Question: which of 13 lanthanum vacancies has a defect formation energy of 4.98 eV, within 0.40 eV? The defect formation energy is calculated with PBEsol in Quantum ESPRESSO, one candidate at a time.

Each candidate's outward shift of the neighbours, as found in earlier calculations, is given in the table.

```
candidate  crystal structure                                                                  defect  mean outward shift of neighbours (Å)
La5YO9                  P3m1                              La vacancy (site 3 of 5), cell of 44 atoms                                 0.348
LaMnSi                P4/nmm                                            La vacancy, cell of 23 atoms                                -0.040
La2CrFeO6                R-3                                            La vacancy, cell of 29 atoms                                 0.187
LaRh3B2               P6/mmm                                            La vacancy, cell of 35 atoms                                -0.034
LaYAl2O6                 R32                                            La vacancy, cell of 39 atoms                                 0.075
LaYCuO4                 I4mm                                            La vacancy, cell of 34 atoms                                 0.103
La2AlFeO6                R-3                                            La vacancy, cell of 39 atoms                                 0.191
LaAlO3                  R-3c                                            La vacancy, cell of 39 atoms                                 0.092
LaCu2Ge2              I4/mmm                                            La vacancy, cell of 24 atoms                                -0.009
La2SO2                 P-3m1                                            La vacancy, cell of 29 atoms                                 0.347
LaMgNi4                F-43m                                            La vacancy, cell of 23 atoms                                -0.159
LaCuSO                P4/nmm                                            La vacancy, cell of 31 atoms                                 0.203
La2O3                  P-3m1  La vacancy, +1.5% biaxial strain in the (0001) plane, cell of 29 atoms                                 0.328
```

Guide: among lanthanum vacancies, earlier results link a larger outward shift of the neighbours with a higher defect formation energy in most cases.

1. The La vacancy in La2AlFeO6 is calculated first and gives 8.54 eV.
2. The value exceeds the target, so the choice moves to a smaller outward shift of the neighbours. The La vacancy in LaYAl2O6 (0.075 Å) gives 12.98 eV.
3. Against the rule of thumb, the result for the La vacancy in LaYAl2O6 lies further from the target. Outward shift of the neighbours alone does not decide the outcome, and the search goes on. Since the value is too high, the next candidate has a smaller outward shift of the neighbours: the La vacancy in LaMgNi4, with -0.159 Å. Result: 2.79 eV.
4. Too low, so next a crystal with a larger outward shift of the neighbours: the La vacancy in LaMnSi, at -0.040 Å. It gives 3.06 eV.
5. To raise the result, the next crystal has a larger outward shift of the neighbours: the La vacancy in LaCu2Ge2, -0.009 Å, giving 4.70 eV.

The search is over: this is the crystal sought. Total: five runs.